The task was to find the biaxial strain in the (0001) plane that brought the density of Ru4SiGe3 (R3) to 9.94 g/cm³, within 0.02 g/cm³. Calculations were done with r2SCAN in VASP. Only the settings -2.25, -1.5, -0.75 and 0 % were accessible to the calculations.

At 0 %, the first result was 9.63 g/cm³. The result so far was too low. It is known that stretching a crystal usually lowers its density, so -0.75 % was chosen next and gave 9.74 g/cm³. A straight line through the last two runs reached the target at about -2.11 %. The nearest available setting was -2.25 %, which gave 9.94 g/cm³. This was within the tolerance, and the search ended after three runs.